## BP (zinc blende): density against share of P replaced by N

Question: at which share of P replaced by N does the density of BP (zinc blende) reach 3.253 g/cm³, within 0.030 g/cm³? We answer this with GFN1-xTB calculations in tblite. Runs can be done at 0, 25, 50, 75 and 100 % and nowhere else. Any answer has to come from one of these settings.

Run 1 is at 0 % and gives 2.899 g/cm³.

The opening run used one end of the settings. Its value is below what we want. Only the settings on one side can help now. With 50 %, the result is 3.118 g/cm³.

A linear estimate from the last two points puts the target near 81 %. We run 75 %, the closest setting. It gives 3.268 g/cm³.

That is within the tolerance of the target. The search ends here.